The aim is to find, among 13 crystals that contain cadmium, one with a formation energy of -1.6405 eV/atom, to within 0.0600 eV/atom. Candidates are calculated one after another with LDA, using CP2K 2026.2. Each candidate's mean atomic mass is known beforehand:

| candidate | structure | mean atomic mass (u) |
|---|---|---|
| CdHgSeS | Pmm2 | 106 |
| Cs2CdSe2O6 | R-3m | 57 |
| Al2CdSnO6 | P-6m2 | 38 |
| Cd4As2Se | P-6m2 | 97 |
| MgZn2CdSe3S | Cm | 67 |
| ZnCdSn4O10 | Amm2 | 51 |
| Cd3Se2S | P-3m1 | 88 |
| Cd6Te5Se | P3m1 | 116 |
| Cd4Sb2Se | P-6m2 | 110 |
| Mg6CdTe4Se3 | R3m | 72 |
| Cd3SnBr8 | P-6m2 | 91 |
| Cd4TeSe2S | Pm | 96 |
| MgZn2CdSe2S2 | Cm | 61 |

The choice is guided by a trend seen earlier for crystals that contain cadmium. Those with a higher mean atomic mass mostly show a higher formation energy.

First calculated: Cd3SnBr8, giving -0.9920 eV/atom. Too high, so a lower mean atomic mass is wanted next. MgZn2CdSe2S2, with 61 u, gives -0.8585 eV/atom. The result for MgZn2CdSe2S2 moved away from the target, against the rule of thumb. So mean atomic mass alone does not settle it, and the search goes on. Since the value lies above the target, we take Al2CdSnO6, whose mean atomic mass is lower at 38 u. Its result is -1.8131 eV/atom. A straight line through the last two results puts the target at a mean atomic mass of about 42 u. Of the crystals left, ZnCdSn4O10 comes nearest, at 51 u, and gives -1.6617 eV/atom. So this crystal meets the target -1.6405 eV/atom, and no further candidates need to be checked.